Calculations in UPET 0.3.1 with PET-OMat-S are used here. They should find the biaxial strain in the (001) plane at which Si2GeO6 (C222) reaches a volume per atom of 14.99 Å³, within 0.02 Å³. Only a limited set of settings is available. It consists of -1.6, -0.8, 0, +0.8 and +1.6 %.

We start at 0 %. The result is 14.89 Å³.

Here the result is too low. It is known that stretching a crystal usually gives it more volume. Following this, we try +0.8 %. It yields 14.98 Å³.

It meets the tolerance. In total the search took two runs.